Using r2SCAN in GPAW, we will search for the pressure at which the minimum direct gap of KHf2InO6 (P4/mmm) comes to 0.98 eV, allowing a deviation of 0.01 eV. In this tutorial, the only settings we can run are 0, 2.5, 5 and 7.5 GPa.

At 0 GPa, the first run comes out at 0.84 eV. Because we started at an extreme setting and the result was too low, there is only one direction left to go. Next comes 5 GPa, which gives 0.94 eV. From the last two runs, a linear estimate puts the target at roughly 7.0 GPa. We take 7.5 GPa, the nearest available setting, and obtain 0.98 eV. That is within the tolerance of the target, so the search is finished.

The table below lists every run described above, in the order in which it was made.

```
pressure (GPa)  minimum direct gap (eV)
0                                  0.84
5                                  0.94
7.5                                0.98
```